The aim was to find the pressure at which the lattice parameter c of MgSnO2 (Imma) reached 7.5753 Å, within 0.0500 Å. Calculations with PBE+D3(BJ) in VASP were used to answer this. The workflow allowed runs at 0, 2, 4 and 8 GPa and at no other settings.

The search began at 0 GPa, which gave 8.4823 Å. The current value was too high, and pressure usually shortens the lattice parameters. Accordingly, 2 GPa was chosen as the next setting. Its run gave 8.1221 Å. From the last two runs, a linear estimate placed the target near 5.0 GPa. The nearest available setting, 4 GPa, gave 7.8885 Å. A linear estimate from the last two runs put the target at about 6.7 GPa, so the next run was made at the nearest available setting, 8 GPa. It gave 7.5667 Å. The tolerance was met at this point, and the search ended.